This search looks for a crystal with an ionisation energy of 5.769 eV, within 0.070 eV, among 8 films that contain silicon. The ionisation energy is calculated with PBE in Quantum ESPRESSO, one candidate at a time.

The following table lists the mean nearest-neighbour distance of each candidate. These values come from earlier calculations.

| candidate | crystal structure | film | mean nearest-neighbour distance (Å) |
|---|---|---|---|
| Si15P2N18(0001) | – | 7 Å, P at the surface | 1.719 |
| SiPbC2(11-20) | R3m | 3.4 Å | 1.884 |
| ZnSiN2(11-20) | R3m | 9.3 Å | 1.770 |
| Si3N4(0001) | P6_3/m | 7.3 Å | 1.687 |
| SiGeN2O(010) | Cc | 5.7 Å | 1.683 |
| Si5Se2O8(001) | – | 9 Å, Se at the surface | 1.687 |
| SiO2(100) | C222_1 | 8.8 Å | 1.605 |
| Si4SO7(110) | – | 12 Å, S at the surface | 1.650 |

The choice of candidates is guided by earlier results for films that contain silicon. In these, the ionisation energy is mostly lower when the mean nearest-neighbour distance is larger.

1. Candidate one is Si4SO7(110). It yields 7.112 eV.
2. The target is lower than this result. The next choice is ZnSiN2(11-20), whose mean nearest-neighbour distance is larger, at 1.770 Å. It gives 5.419 eV.
3. The last two results define a straight line in mean nearest-neighbour distance. This line meets the target near 1.745 Å. Si15P2N18(0001) is nearest to that, at 1.719 Å, and gives 5.785 eV.

Its result matches the target of 5.769 eV within the tolerance. This crystal is the one sought.